**Choice of strain along [010] under uniaxial stress for a target uniaxial stress in WMo2Se2S4 (Cm)**

The task in this entry is to find the strain along [010] under uniaxial stress at which the uniaxial stress of WMo2Se2S4 (Cm) comes to 1.38 GPa, with a tolerance of 0.30 GPa. I use PET-OMat-S+D3(BJ) in UPET 0.3.1. I can only run calculations at the following settings: -1.5, -0.75, +0.75 and +1.5 %.

I start at +1.5 % and obtain 2.65 GPa.

Because more stretching needs more tensile stress, a value that is too high tells me which side to search. I choose -0.75 % and obtain -1.43 GPa.

Drawing a straight line through the two latest results, I expect the target at roughly +0.80 %. The nearest setting I can use is +0.75 %. It gives 1.36 GPa.

This is within the tolerance, so I stop here.

Below, in order of execution, are all the runs covered in this entry.

| strain (%) | uniaxial stress (GPa) |
|---|---|
| 1.5 | 2.65 |
| -0.75 | -1.43 |
| 0.75 | 1.36 |